### A target formation energy among crystals that contain bismuth

Among 10 crystals that contain bismuth, we look for one with a formation energy of -1.73 eV/atom, within 0.08 eV/atom. The formation energy is calculated for one candidate at a time with SevenNet-l3i5 in SevenNet. Previous calculations have established the mean nearest-neighbour distance of every candidate. These values are collected in the following table.

| candidate | structure | mean nearest-neighbour distance (Å) |
|---|---|---|
| FeBiI | Pmn2_1 | 2.628 |
| TaBiO4 | Cmmm | 2.056 |
| InPb2BiO6 | Fm-3m | 2.289 |
| GeBiSbS4 | I-4m2 | 2.763 |
| Pd3Bi2S2 | R-3m | 2.523 |
| TaPb2BiO6 | Pmm2 | 2.097 |
| NbPb2BiO6 | Pmm2 | 2.098 |
| BiAsS4 | I4_1/a | 2.343 |
| K4TaBiSb2O12 | I4/mmm | 2.181 |
| LiTi2BiO6 | R3 | 1.949 |

For crystals that contain bismuth, earlier results suggest a useful rule: where the mean nearest-neighbour distance is larger, the formation energy is mostly higher too. This helps decide which candidate to try.

The calculation for GeBiSbS4, the first candidate, gives -0.18 eV/atom. To bring the value down toward the target, we take BiAsS4, with a smaller mean nearest-neighbour distance of 2.343 Å. Its result is -0.01 eV/atom. The result for BiAsS4 moved away from the target, against the rule of thumb, so the mean nearest-neighbour distance is not all that counts. The search goes on. To bring the value down toward the target, we take LiTi2BiO6, with a smaller mean nearest-neighbour distance of 1.949 Å. Its result is -2.44 eV/atom. Following a straight line through the latest pair of results gives a mean nearest-neighbour distance of about 2.064 Å. At 2.056 Å, TaBiO4 is the closest candidate left, and it gives -2.10 eV/atom. A linear estimate from the two latest results suggests a mean nearest-neighbour distance of roughly 2.172 Å. Among those not yet tried, K4TaBiSb2O12 is nearest, with 2.181 Å. Its result is -1.69 eV/atom. With this, the target of -1.73 eV/atom is met within the tolerance, and the search among the crystals is over.